### How strain along [001] under uniaxial stress controls the volume per atom of ZrHf5CN5 (Cm)

Goal of this search: a volume per atom of 11.85 Å³ for ZrHf5CN5 (Cm), with a tolerance of 0.01 Å³. The setting varied is strain along [001] under uniaxial stress. Calculations use PET-OMat-S in UPET. The choice of settings is fixed. Calculations can be done at -2.4, -1.6, -0.8 and 0 %, and at no other values.

We start at 0 %. The result is 11.90 Å³. Our value is too high. Because stretching a crystal usually gives it more volume, the search moves toward -1.6 %. That run gives 11.81 Å³. A straight line through the last two runs reaches the target near -0.89 %. The closest available setting is -0.8 %. It gives 11.86 Å³. This is within the tolerance. The search ends.